Using PBE+D3(BJ) in Quantum ESPRESSO 7.5, we calculate the effective hole mass of 9 crystals of three elements one at a time until one comes to 0.540 mₑ, within 0.060 mₑ. We took the crystal structures as relaxed beforehand with PBE.

From earlier calculations, the band gap of each candidate is already known, and the table below lists these values.

| candidate | band gap (eV) |
|---|---|
| Zn2TeSe (P3m1) | 0.441 |
| MgZnTe2 (P-4m2) | 1.473 |
| GaBP2 (R3m) | 0.491 |
| LiAlO2 (R-3m) | 6.184 |
| Al2AsP (R3m) | 1.409 |
| Al5P4N (Imm2) | 0.610 |
| MgZnSe2 (P3m1) | 1.546 |
| Si2CO6 (C2) | 6.005 |
| AlB5P6 (Cm) | 0.985 |

To choose the next candidate, we rely on a trend seen in earlier results for crystals of three elements: a larger band gap mostly comes with a larger effective hole mass. We start with Zn2TeSe, which gives 0.196 mₑ. The result is below the target, so we pick a crystal with a larger band gap. Al2AsP, at 1.409 eV, gives 0.275 mₑ. The value is too low. MgZnSe2 has a larger band gap, namely 1.546 eV, so it comes next, giving 0.345 mₑ. Since this falls short, the next candidate should have a larger band gap. We take Si2CO6, with 6.005 eV, and get 2.748 mₑ. After four runs, the search stops without finding the crystal. The rule behind the search places its band gap between 1.546 eV and 6.005 eV, and no candidate left untried has a value there. The nearest we came was MgZnSe2, with 0.345 mₑ.